This search targets a volume per atom of 35.125 Å³ (within 0.100 Å³) for LaSb (rock salt), varying the biaxial strain in the (001) plane. All runs use PET-OMat-S in UPET. Runs can be performed at -2, -1, 0, +1 and +2 %, but not at any intermediate setting.

The first calculation, at −2 %, yields 33.893 Å³.

Given that stretching a crystal usually gives it more volume, we step from a result that is too low to −1 %. There we find 34.497 Å³.

By a linear estimate the target lies near 0.0 %. The nearest setting we can use is 0 %, which gives 35.109 Å³.

That result meets the target of 35.125 Å³ within the tolerance, and we stop after three runs.